### Tuning the Poisson's ratio of CdTe (zinc blende) by share of Te replaced by S

Question: at which share of Te replaced by S does the Poisson's ratio of CdTe (zinc blende) reach 0.2881, within 0.0040? Calculations with Stillinger-Weber in LAMMPS 22 Jul 2025 are used to answer it. Runs are available only at 0, 25, 50, 75 and 100 %.

A first calculation at 75 % returns 0.2489. Too low. With only one point the direction is unclear, so 100 % was tried next, giving 0.2221. The next setting comes from a straight line through the last two runs, which hits the target at roughly 38 %. Nearest available is 50 %, with 0.2716. A straight line through the last two runs reaches the target at about 33 %. The nearest available setting is 25 %, which gives 0.2857. This lies within tolerance of the target of 0.2881, and the search ends after four runs.